I tried to identify which of 10 crystals that contain sodium has a maximum zone-centre phonon frequency without LO shift matching 774 cm⁻¹ within 30 cm⁻¹. For this I ran PET-OMat-S+D3(BJ) calculations in UPET 0.3.1, one candidate at a time. The table below lists the bulk modulus of each candidate, taken from earlier calculations.

| candidate | structure | bulk modulus (GPa) |
|---|---|---|
| Na2CdSe2 | Ibam | 26.92 |
| NaLaMgMoO6 | F-43m | 145.02 |
| Na2MgSe2 | Ibam | 28.13 |
| NaLaMg4Sb4 | P2/m | 41.92 |
| Na2SnTeO6 | R-3 | 139.57 |
| NaBeBi | P6_3/mmc | 35.28 |
| Na2MoSnO6 | R-3 | 139.78 |
| NaLaMg4As4 | P2/m | 52.33 |
| CsNaPb2Br6 | P4/mmm | 19.16 |
| Na3LiGe4 | Pnma | 24.65 |

Since earlier results for crystals that contain sodium show that a higher bulk modulus mostly means a higher maximum zone-centre phonon frequency without LO shift, I used the bulk modulus to decide where to look next.

I began the search with Na2MgSe2 and obtained 367 cm⁻¹.

To bring the result up, I went to Na2SnTeO6, which has a higher bulk modulus (139.57 GPa). Its result was 773 cm⁻¹.

That meets the target of 774 cm⁻¹ within the tolerance, so this is the crystal I wanted, found after two runs.